This section searches 14 crystals that contain gallium for a band gap of 3.04 eV, with a tolerance of 0.10 eV. Each candidate is calculated in turn with PBE using ABINIT. Earlier calculations give the formation energy of each candidate, listed in the following table.

| candidate | structure | formation energy (eV/atom) |
|---|---|---|
| GaIn2SbAs2 | P3m1 | −0.164 |
| Ga4BiAs3 | P-4m2 | −0.221 |
| Al2Ga4PN5 | P3m1 | −0.607 |
| GaAlP2 | R3m | −0.531 |
| Ga3P2N | P3m1 | −0.224 |
| GaAgO2 | P3m1 | −0.898 |
| AlGa3As2P2 | Cm | −0.427 |
| ScGa5N6 | Cm | −0.638 |
| GaAl3N4 | Pm | −1.165 |
| AlGa4InN6 | P3m1 | −0.474 |
| Sc3GaN4 | Imma | −1.410 |
| Al5Ga3N8 | P-4 | −1.044 |
| AlGa3In4N8 | Pm | −0.226 |
| TaGa3 | I4/mmm | −0.159 |

For crystals that contain gallium, earlier results indicate that the formation energy and the band gap mostly move in opposite directions: a higher formation energy tends to accompany a smaller value of band gap. The choice of candidates follows this.

The calculation for Ga4BiAs3, taken first, yields 0.00 eV. To raise the value, the next candidate is GaAl3N4, with a lower formation energy of −1.165 eV/atom. Its result is 3.39 eV. A straight line through the last two results places the target at a formation energy of about −1.068 eV/atom. Of the remaining candidates, Al5Ga3N8 comes closest with −1.044 eV/atom, and it gives 3.02 eV. With this result the search for a crystal matching 3.04 eV is complete.